The question is at which biaxial strain in the (0001) plane the mean nearest-neighbour distance of Li3Sb (P6_3/mmc) reaches 2.7385 Å, within 0.0030 Å. Calculations with optB88-vdW in SIESTA 5.4.2 answer it. Calculations are available only at 0, +1.2, +2.4 and +3.6 %.

The initial run at 0 % yields 2.7197 Å.

The value so far is too low. Since stretching a crystal usually moves its atoms apart, the next setting is +2.4 %, which gives 2.7586 Å.

A straight line through the last two runs reaches the target at about +1.2 %. The nearest available setting, +1.2 %, gives 2.7378 Å.

With this value inside the tolerance, no further runs are needed.